# Finding the biaxial strain in the (001) plane that gives TaAl3 (I4/mmm) a chosen volume per atom

We searched for the biaxial strain in the (001) plane that gave TaAl3 (I4/mmm) a volume per atom of 16.173 Å³, within 0.040 Å³. The calculations used BEEF-vdW in VASP. We could run the calculations at -1, 0, +1 and +2 % and at no other settings.

First we tried 0 %. That gave 15.908 Å³. We had a value that was too low. The physics was clear: stretching a crystal usually gives it more volume. So +1 % came next. Its result was 16.160 Å³. That met the tolerance. The search was over after two runs.